Find, with PET-OMAD-S in UPET 0.3.1, the pressure that gives TaNbCN (Cm) a mean nearest-neighbour distance of 2.195 Å within 0.001 Å. The calculations can be run at 0, 1.5, 3, 4.5 and 6 GPa and at no other setting.

Start at 0 GPa, which gives 2.208 Å. The current value is too high. As pressure usually brings the atoms closer together, 3 GPa is the setting to try next. It gives 2.202 Å. Drawing a straight line through the last two results gives roughly 6.5 GPa. The closest setting, 6 GPa, yields 2.195 Å. This is within the tolerance of the target, so the search ends.

In order, the runs were as follows.

```
pressure (GPa)  mean nearest-neighbour distance (Å)
0                                             2.208
3                                             2.202
6                                             2.195
```